Which biaxial strain in the (0001) plane gives TiSiC2 (P3m1) the wanted in-plane stress

The target is an in-plane stress of 3.1 GPa for TiSiC2 (P3m1), within 0.7 GPa, and the setting to find is the biaxial strain in the (0001) plane. The runs used PET-OMAD-S in UPET. Runs are possible only at -2.4, -1.2, +1.2 and +2.4 %.

Run one, at −2.4 %: −8.5 GPa. The value so far is too low. Since more stretching needs more tensile stress, the next run was −1.2 %, which gave −3.8 GPa. Drawing a straight line through the last two results puts the target near +0.6 %. I ran the nearest setting, +1.2 %, and got 3.3 GPa. This lies within the tolerance of the target, which ends the search.